Which of the crystals of space group Imm2 reaches a given maximum atomic spin moment

Using PBE in VASP 6.6.1, we work through 10 crystals of space group Imm2, one at a time, in search of a maximum atomic spin moment of 3.53 μB within 0.07 μB. For the structures, we rely on a prior relaxation with PBEsol. The following table shows the density of states near the Fermi level of each candidate, taken from earlier calculations.

| candidate | DOS within 0.2 eV of the Fermi level (states/eV per atom) |
|---|---|
| CrCd2Ge2 | 0.4 |
| Co3Pd | 0.9 |
| CoNiCu2 | 1.0 |
| CoNiPt | 0.9 |
| KCrBiO3 | 0.3 |
| FeCoNi | 1.1 |
| Zn2CrGe2 | 0.3 |
| CrHg2Ge2 | 0.3 |
| KYCrO3 | 0.4 |
| CoNiCu | 1.2 |

Earlier results establish a rule that holds for crystals of space group Imm2: as the density of states near the Fermi level rises, the maximum atomic spin moment mostly falls. This rule steers the search.

We calculate CrHg2Ge2 first and obtain 3.65 μB.

We continue with CrCd2Ge2, whose density of states near the Fermi level is higher at 0.4 states/eV per atom, because the last result is too high. This yields 3.52 μB.

The result matches the target within the tolerance, which identifies this crystal as the one sought.